Among 16 crystals that contain tin, the aim is a volume per atom of 26.76 Å³ within 1.00 Å³. Candidates are calculated one after another with PBE+D3 in SIESTA 5.4.2.

Below, each candidate appears with its known mean atomic mass.

```
candidate            mean atomic mass (u)
SiGe5Sn2 (Ama2)                     78.58
SrGaSnH (P3m1)                      69.27
SnSiO4 (Cmmm)                       35.13
SnC (zinc blende)                   65.36
SnPbP2 (R3m)                        96.96
Si2GeSnO8 (Pmmm)                    31.29
ZnSnAs2 (I-42d)                     83.48
BaSnS2 (P2_1/c)                     80.04
Si2SnS2O4 (P1)                      33.67
SiSnPb2O6 (R-3)                     65.72
Mg2SnO4 (Imma)                      33.05
MgSnO2 (P4mm)                       43.75
K2SnPbBr6 (P4/mmm)                  88.35
Cs2SnPbBr5Cl (Amm2)                102.67
Mg2SiSnP4 (I-4)                     39.91
BaSnF4 (P4/nmm)                     55.34
```

Since earlier results for crystals that contain tin show a larger volume per atom mostly where the mean atomic mass is higher, the candidates are chosen with this in mind.

1. First comes SnPbP2, whose volume per atom comes out as 31.87 Å³.
2. Too high. Moving to a lower mean atomic mass, the next choice is BaSnS2 (80.04 u), which yields 29.59 Å³.
3. Next is BaSnF4, with a mean atomic mass of 55.34 u, closest among the remaining candidates to the estimate of 59.04 u from a straight line through the last two results. It gives 17.87 Å³.
4. The last two results, joined by a straight line, point to a mean atomic mass of about 74.08 u. Taking SiGe5Sn2 (78.58 u), the closest remaining, gives 26.63 Å³.

That is close enough to 26.76 Å³, so the search stops after four runs.